At which thickness of a film with (010) faces does the maximum atomic spin moment of TiTaO4 (Cmmm) attain 0.79 μB, within a tolerance of 0.01 μB? This question is addressed by PBE calculations in VASP 6.6.1. The available runs are restricted to settings of 3.4, 6.8, 10.2 and 13.6 Å.

An initial calculation at 6.8 Å yields 0.74 μB.
The value lies below the target. To establish the direction of change, a second run at 3.4 Å is made, giving 0.79 μB.
The result agrees with the target of 0.79 μB within the tolerance, which concludes the search.